### Ge2Bi2O7 (Fd-3m): density against strain along [001] under uniaxial stress

The target is a density of 8.439 g/cm³ for Ge2Bi2O7 (Fd-3m), within 0.006 g/cm³. The setting to vary is the strain along [001] under uniaxial stress. Each run uses PBEsol in VASP 6.6.1. The choice of setting is limited to -1.2, 0, +1.2 and +2.4 %.

First run: -1.2 %. Result: 8.564 g/cm³. The value so far is too high. We know that stretching a crystal usually lowers its density. So the next setting is +1.2 %. It gives 8.480 g/cm³.

A straight line through the last two runs reaches the target at about +2.4 %. The nearest available setting is +2.4 %. It gives 8.439 g/cm³. This is within the tolerance. The search ends.

The table gives every run from above, in the order of calculation.

| strain (%) | density (g/cm³) |
|---|---|
| -1.2 | 8.564 |
| 1.2 | 8.480 |
| 2.4 | 8.439 |